Among 10 hydrogen interstitials, which one reaches a defect formation energy of 0.54 eV, within 0.05 eV? Candidates are calculated one by one with PET-MAD-S 1.6+D3(BJ) in UPET.

Earlier calculations give the maximum shift of a host atom of every candidate, listed below.

| candidate | crystal structure | defect | max. shift of a host atom (Å) |
|---|---|---|---|
| Sb4Te3Se3 | P-1 | H interstitial, cell of 31 atoms | 0.323 |
| ScGa3C3 | P6_3/mmc | H interstitial, cell of 57 atoms | 0.142 |
| GaTeCl | Pnnm | H interstitial, cell of 25 atoms | 0.437 |
| CdHg3Te4 | R3m | H interstitial, cell of 33 atoms | 0.656 |
| HfO2 | P2_1/c | H interstitial, cell of 25 atoms | 0.248 |
| SiGe4 | C2/m | H interstitial, cell of 31 atoms | 0.423 |
| Ga4Te2SeS | P3m1 | H interstitial, cell of 33 atoms | 0.674 |
| NbP | I4_1md | H interstitial, cell of 37 atoms | 0.029 |
| CdHgI4 | P-4m2 | H interstitial, cell of 25 atoms | 0.285 |
| TaNbP2 | Cm | H interstitial, cell of 25 atoms | 0.036 |

Earlier results for hydrogen interstitials show that those with a larger maximum shift of a host atom mostly have a higher defect formation energy, which helps guide the choice.

A first run on the H interstitial in HfO2 yields 1.31 eV. Since the result is above the target, I picked the H interstitial in TaNbP2, with a smaller maximum shift of a host atom of 0.036 Å, and got 0.08 eV. From a linear estimate, the target should be near a maximum shift of a host atom of 0.115 Å. Among the remaining crystals, the H interstitial in ScGa3C3 (0.142 Å) is closest and gives 0.44 eV. Unfortunately the search came up empty. What I have so far, combined with the rule used to pick candidates, says the wanted maximum shift of a host atom lies between 0.142 Å and 0.248 Å. None of the untried candidates falls in that range. Closest was the H interstitial in ScGa3C3, at 0.44 eV.